# Searching crystals with the spinel structure that contain selenium for a target Young's modulus

The Young's modulus of 10 crystals with the spinel structure that contain selenium is calculated one by one with MACE-MPA-0 in MACE until one comes within 2 GPa of 55 GPa. Values of the volume per atom for all candidates come from earlier calculations and are shown here.

\begin{tabular}{lr}
\hline
candidate & volume per atom (Å³) \\
\hline
CaFe2Se4 & 22.23 \\
V2ZnSe4 & 21.49 \\
MgCr2Se4 & 22.38 \\
CaMn2Se4 & 25.16 \\
LiTi2Se4 & 22.14 \\
ZnCo2Se4 & 19.09 \\
CaY2Se4 & 31.39 \\
Zr2AuSe4 & 25.45 \\
ZnFe2Se4 & 19.15 \\
CaNi2Se4 & 22.64 \\
\hline
\end{tabular}

Since earlier results for crystals with the spinel structure that contain selenium show that those with a larger volume per atom mostly have a lower Young's modulus, the volume per atom of each candidate offered a guide to where its Young's modulus would lie. The search starts with ZnCo2Se4, which gives a Young's modulus of 100 GPa. The result is too high. Turning to a larger volume per atom, the next candidate is Zr2AuSe4 (25.45 Å³), which gives 38 GPa. The last two results, joined by a straight line, point to a volume per atom of about 23.71 Å³. Running CaNi2Se4 (22.64 Å³), the nearest remaining, gives 28 GPa. Against the rule of thumb, CaNi2Se4 took the result further from the target. The volume per atom is therefore not all that matters, and the search proceeds. With the value too low, a candidate with a smaller volume per atom follows. ZnFe2Se4, whose volume per atom is 19.15 Å³, gives 78 GPa. A straight line through the last two results puts the target at a volume per atom of about 20.76 Å³. Of the candidates left, V2ZnSe4 comes nearest (21.49 Å³), and it gives 56 GPa. This is the crystal sought, since its result meets the target of 55 GPa.